We want the shear strain between [001] and [110] at which Ti2AlCu (P4/mmm) has a mean nearest-neighbour distance of 2.6858 Å. A deviation of up to 0.0040 Å is acceptable. The calculations use r2SCAN in GPAW. Only the settings 0, +1.8, +3.6 and +5.4 % are open to us.

First run: at 0 %, the result is 2.7329 Å. The first run used an extreme setting. Its value is too high. Only settings on one side remain. The next run uses +3.6 %. It gives 2.6838 Å. The target was 2.6858 Å. This result lies within the tolerance, so we stop after two runs.